Finding the biaxial strain in the (0001) plane at which NaSrP (P-62m) reaches a target mean nearest-neighbour distance

We sought the biaxial strain in the (0001) plane at which the mean nearest-neighbour distance of NaSrP (P-62m) reaches 3.0048 Å, within 0.0020 Å, using PET-MAD-S 1.6 calculations in UPET 0.3.1. Within this study, runs can be made at -1, -0.5, 0, +0.5 and +1 % and at no other setting.

At 0 %, the initial calculation yields 3.0126 Å. At this stage the result was too high. It is known that stretching a crystal usually moves its atoms apart, so −1 % was chosen next, giving 2.9966 Å. A straight line through the last two runs reaches the target at about −0.49 %. The nearest available setting, −0.5 %, gives 3.0045 Å. The result agrees with the target of 3.0048 Å within the tolerance, so the search stopped here.